Among 13 crystals that contain manganese, we look for one whose Young's modulus is 227.07 GPa, to within 8.00 GPa. Each candidate is calculated in turn with MACE-MPA-0, using MACE. The table below lists the volume per atom of each candidate, as known from earlier calculations.

```
candidate	structure	volume per atom (Å³)
VMn2Si	Heusler	11.476
YMn6SiGe2Sn3	P-6m2	16.189
MnPt3O8	C2/m	11.144
MnFePd3Pt3	P2/m	15.074
MnFe2NiGe2	P3m1	12.274
MgMnSe2	R3m	26.769
TiNb2MnP2	Pmn2_1	14.118
V2MnCoSb2	R3m	16.484
V5Mn5Si6	P31m	12.451
MnCo2Si	Heusler	11.010
MnGaCo2	Heusler	11.839
Mn6SiGeC2	P4/mmm	11.087
MnGe3Te4	Cmmm	26.551
```

Earlier results for crystals that contain manganese show that those with a larger volume per atom mostly have a lower Young's modulus. This guides the choice of the next candidate. We begin with V2MnCoSb2 and obtain 109.10 GPa. To bring the value up, we move to a smaller volume per atom and take MnCo2Si, at 11.010 Å³. The calculation gives 266.65 GPa. A linear estimate from the last two results places the target near a volume per atom of 12.385 Å³. The closest candidate left is V5Mn5Si6, with 12.451 Å³. It yields 236.27 GPa. Too high. Following the rule of thumb, we choose TiNb2MnP2, whose volume per atom of 14.118 Å³ is larger, and find 230.78 GPa. The result meets the target of 227.07 GPa within the tolerance, and this crystal is the one sought.